Calculations with SevenNet-l3i5 in SevenNet 0.13.0 were used to find the biaxial strain in the (001) plane giving ZrHfVN3 (Imm2) a strain normal to the plane of -1.98 %, within 0.20 %. Only the settings -2, -1, +1 and +2 % were available for the runs.

A first run at +1 % gave -0.97 %. The result up to this point was too high, and a crystal that is stretched in a plane usually gets thinner across it. The search therefore went on with +2 %, which gave -1.91 %. With this the target was reached within the tolerance. The search took two runs in total.